In this exercise, the minimum direct gap of 11 crystals that contain sulfur is calculated one candidate at a time, using HSE06+D3 in VASP 6.6.1, until one comes within 0.1 eV of 2.3 eV. The table below lists the mean nearest-neighbour distance of every candidate, taken from earlier calculations.

```
candidate,mean nearest-neighbour distance (Å)
MoS2 (R3m),2.38
H2C8SNF3 (P-1),1.30
H5C5SN3 (P-1),1.18
Ga8Se5S3 (P3m1),2.41
C4S3Cl4 (P-1),1.64
ZrS3 (P2_1/m),2.32
InBi3S6 (R3m),2.71
SiS2 (P2_1/c),2.12
SiS2 (CdI2 type),2.29
Bi6Te3Se4S2 (Cm),2.88
NbS3 (P-1),2.23
```

Among crystals that contain sulfur, a larger mean nearest-neighbour distance has mostly gone with a smaller minimum direct gap in earlier results. This helps us decide which candidate to try.

For Ga8Se5S3, the first candidate, the calculated minimum direct gap is 2.1 eV. To bring the value up, we pick a crystal with a smaller mean nearest-neighbour distance: SiS2 (CdI2 type), at 2.29 Å. This gives 2.9 eV. From a straight line through the two most recent results, we need a mean nearest-neighbour distance of about 2.38 Å. MoS2, with 2.38 Å, is the closest of the remaining candidates and gives 2.3 eV. That is within the tolerance, so the search ends here after three runs.